## CoCu5Sn2 (Pmm2): pressure required for a given lattice parameter a

We look for the pressure at which CoCu5Sn2 (Pmm2) has a lattice parameter a of 4.210 Å, within 0.004 Å. The runs use PET-MAD-S 1.6 in UPET. The set of settings for which results can be obtained is limited to 0, 2.5, 5 and 10 GPa.

The search begins at 0 GPa, where the value is 4.297 Å. The last result is too high, and pressure usually shortens the lattice parameters. Accordingly, 2.5 GPa is tried next. It yields 4.272 Å. From the last two runs, a straight line puts the target near 8.7 GPa. Taking the closest setting, 10 GPa, gives 4.210 Å. The result lies within the tolerance, and the search stops here, after three runs.